## Matching the band gap of KLaBrN (R3m) to a target value through the biaxial strain in the (11-20) plane

For KLaBrN (R3m), the biaxial strain in the (11-20) plane giving a band gap of 1.92 eV (within 0.01 eV) is determined by a series of PBEsol runs in FLEUR. No settings other than -0.8, 0, +0.8 and +1.6 % were considered in the runs.

At -0.8 %, the first run yields 2.05 eV.

A value that is too high was obtained in the first run, which used the extreme setting. Only one side is therefore left, and 0 % is run next, giving 2.03 eV.

The direction was correct, though the target was not yet reached. At +0.8 %, further along, 1.97 eV is obtained.

From the last two runs, a straight line suggests about +1.47 %. The closest setting available is +1.6 %, which yields 1.92 eV.

The target of 1.92 eV is met within the tolerance, and the search is stopped.